Question: which of 15 crystals that contain tungsten has an elastic constant C11 of 258 GPa, within 20 GPa? The elastic constant C11 is calculated with LDA in VASP, one candidate at a time.

Each candidate's mean nearest-neighbour distance, as found in earlier calculations, is given in the table.

```
candidate  structure  mean nearest-neighbour distance (Å)
NiW           P4/mmm                                 2.61
NiW2        fluorite                                 2.45
TiNiWMo        F-43m                                 2.63
Al3W2         I4/mmm                                 2.62
WSi2          P6_222                                 2.55
CrWMo2N4       P-3m1                                 2.10
NbW2CN2        P-6m2                                 2.18
AlNiWMo        F-43m                                 2.61
Cs4WTeO6          P3                                 2.21
WO2           rutile                                 1.96
NbNiWMo        F-43m                                 2.67
W3MoO12       P4/mmm                                 1.89
Al5AgWMo      P4/mmm                                 2.70
HfCrW2N2        P4mm                                 2.09
WC           WC type                                 2.18
```

Earlier results for crystals that contain tungsten show that those with a larger mean nearest-neighbour distance mostly have a lower elastic constant C11. This guides the choice.

1. HfCrW2N2 is calculated first and gives 558 GPa.
2. To lower the result, the next crystal has a larger mean nearest-neighbour distance: NiW2, 2.45 Å, giving 314 GPa.
3. Drawing a straight line through the last two results gives a mean nearest-neighbour distance of about 2.53 Å. The closest remaining crystal is WSi2, at 2.55 Å, with 470 GPa.
4. Against the rule of thumb, the result for WSi2 lies further from the target. Mean nearest-neighbour distance alone does not decide the outcome, and the search goes on. Since the value is too high, the next candidate has a larger mean nearest-neighbour distance: NbNiWMo, with 2.67 Å. Result: 280 GPa.
5. A linear estimate puts the target at a mean nearest-neighbour distance of about 2.68 Å. Al5AgWMo, at 2.70 Å, is the nearest remaining candidate and gives 257 GPa.

The search is over: this is the crystal sought. Total: five runs.